To see where the volume per atom of Si3GeC4 (P3m1) comes to 10.655 Å³ within 0.010 Å³, I varied the strain along [0001] under uniaxial stress and calculated each case with PBEsol in VASP. Of all the settings, only -1.5, -0.75, 0, +0.75 and +1.5 % are open to me for runs.

I started at 0 % and got 10.723 Å³. The value so far was too high. Since stretching a crystal usually gives it more volume, I knew which side to go to, and the next run at -1.5 % gave 10.598 Å³. Following a straight line through the last two results, I expected the target near -0.82 %. So I tried -0.75 %, the nearest setting, and got 10.661 Å³. Close enough to the target, so I stopped here.

Below are all the runs I just described, in the order I made them.

```
strain (%)  volume per atom (Å³)
0                         10.723
-1.5                      10.598
-0.75                     10.661
```